### Searching crystals that contain tungsten for a target formation energy

Among 9 crystals that contain tungsten, one with a formation energy of 0.635 eV/atom, within 0.020 eV/atom, is sought. Each candidate gets a separate r2SCAN calculation in VASP 6.6.1.

Earlier calculations give the volume per atom of each candidate:

| candidate | volume per atom (Å³) |
|---|---|
| HfWSi (half-Heusler) | 19.4 |
| NbW4MoC6 (Cm) | 10.6 |
| W2MoN3 (P-6m2) | 10.2 |
| NbWSiC (R3m) | 13.6 |
| V2W2B3C (Cm) | 9.5 |
| Zn5CdW2N8 (P1) | 12.7 |
| PtIrWMo (Pmm2) | 15.0 |
| Ti2W5 (Fmmm) | 16.0 |
| Al5W2N7 (P-6m2) | 9.3 |

Among crystals that contain tungsten, earlier results link a larger volume per atom to a higher formation energy in most cases. The search uses this. The first run, on NbW4MoC6, yields -0.219 eV/atom. This is too low, so the next candidate has a larger volume per atom: Ti2W5, at 16.0 Å³. It gives -0.015 eV/atom. The value falls short of the target, which points to a larger volume per atom. HfWSi, with 19.4 Å³, gives 0.638 eV/atom. This is the crystal the search was looking for.